Using PW91 in SIESTA, we calculate the maximum gap near the Fermi level of 8 point defects in crystals that contain sulfur one by one until a value of 2.19 eV, within 0.06 eV, turns up. For each candidate, the distance to the site's neighbours from earlier calculations is listed here.

| candidate | crystal structure | defect | mean distance to neighbours (Å) |
|---|---|---|---|
| ZnS | Imm2 | 25% P, +0.75% biaxial strain in the (110) plane | 2.327 |
| Zn8SeS7 | Pm | 12.5% Al | 2.344 |
| CdZnS2 | P3m1 | Mg-doped, cell of 36 atoms | 2.500 |
| Zn2HgS3 | P6_3mc | In-doped, cell of 36 atoms | 2.587 |
| Zn2SeS | Pmn2_1 | 25% As | 2.447 |
| Cd2SeS | P3m1 | 16.7% Ag | 2.638 |
| CdPb3S4 | Pmmm | 16.7% Sb | 2.839 |
| MgZn2Cd3S6 | P3m1 | Li-doped, cell of 36 atoms | 2.404 |

Earlier results for point defects in crystals that contain sulfur point to a trend. A larger distance to the site's neighbours mostly comes with a smaller maximum gap near the Fermi level, so we pick candidates accordingly.

1. First up is Li-doped MgZn2Cd3S6, which gives 1.60 eV.
2. The result is below the target, which points to a crystal with a smaller distance to the site's neighbours. For ZnS with 25% P, with a distance to the site's neighbours of 2.327 Å, the value obtained is 2.19 eV.

The value is within the tolerance, so the search ends with this crystal after two runs.